## Finding a suitable formation energy among crystals that contain potassium

Which of 9 crystals that contain potassium has a formation energy of −2.43 eV/atom, to within 0.08 eV/atom? We calculate the formation energy for one candidate at a time, using LDA in SIESTA. The table below lists the mean nearest-neighbour distance of each candidate, taken from earlier calculations.

| candidate | structure | mean nearest-neighbour distance (Å) |
|---|---|---|
| K2TaBiO6 | P4/mmm | 2.167 |
| K2Mg2SbAs | Imma | 2.981 |
| K2Mg5Sn3 | I4/mmm | 3.040 |
| KNaLi2Te2 | Pmma | 2.939 |
| KInSeO | Pmm2 | 2.333 |
| K2TaSbO6 | P4/mmm | 2.136 |
| K8Si3SnO12 | Pm | 2.032 |
| KLiSe | P4/nmm | 2.805 |
| KBaInP2 | P-4m2 | 2.987 |

A helpful pattern from earlier results on crystals that contain potassium is that a larger mean nearest-neighbour distance usually comes with a higher formation energy. We follow it when choosing.

We start with KLiSe, whose formation energy comes out as −1.36 eV/atom. We are above the target, so we go to KInSeO, whose mean nearest-neighbour distance is smaller at 2.333 Å. This gives −1.22 eV/atom. For KInSeO, the result moved away from the target, not towards it. The mean nearest-neighbour distance clearly does not tell the whole story, so the search goes on. We are above the target, so we go to K8Si3SnO12, whose mean nearest-neighbour distance is smaller at 2.032 Å. This gives −2.41 eV/atom. That is close enough to the target of −2.43 eV/atom, so the search ends with this crystal.